Here 14 crystals that contain gallium are searched for an effective hole mass of 0.190 mₑ, within 0.008 mₑ, with one candidate at a time calculated by PBE+D3 in SIESTA 5.4.2. The structures used here had been relaxed beforehand with PBEsol.

The table below summarises the band gap of the candidates, known from earlier calculations.

| candidate | structure | band gap (eV) |
|---|---|---|
| AlGa4Sb5 | R3m | 0.31 |
| Ga3AsP2 | P3m1 | 1.34 |
| AlGa2As2P | P1 | 1.40 |
| Al3Ga2As3P2 | Imm2 | 1.45 |
| Al2GaAs2P | P1 | 1.44 |
| AlGaIn2Sb4 | I-4 | 0.35 |
| AlGa2AsP2 | P3m1 | 1.57 |
| Ga3SbAsP | Cm | 0.34 |
| Ga6SbAs2P3 | Cm | 0.34 |
| Ga3SbAsP | Imm2 | 0.44 |
| GaAs | wurtzite | 0.62 |
| Al7Ga2As6P3 | Cm | 1.44 |
| AlGa3O6 | R3 | 3.30 |
| Ga8AsP7 | Cm | 0.76 |

For crystals that contain gallium, earlier results indicate that the effective hole mass is mostly larger where the band gap is larger. The search uses this as a guide.

1. Calculated first, Al3Ga2As3P2 gives 0.233 mₑ.
2. That is too high, so a crystal with a smaller band gap comes next: Ga3AsP2, whose band gap is 1.34 eV. It gives 0.178 mₑ.
3. Next, because the value is too low, comes Al2GaAs2P, whose band gap of 1.44 eV is larger. Its result is 0.233 mₑ.
4. With the result above the target, AlGa2As2P is chosen for its smaller band gap of 1.40 eV. It gives 0.187 mₑ.

Since this is within the tolerance of the target value, this crystal is the one that was looked for, found after four runs.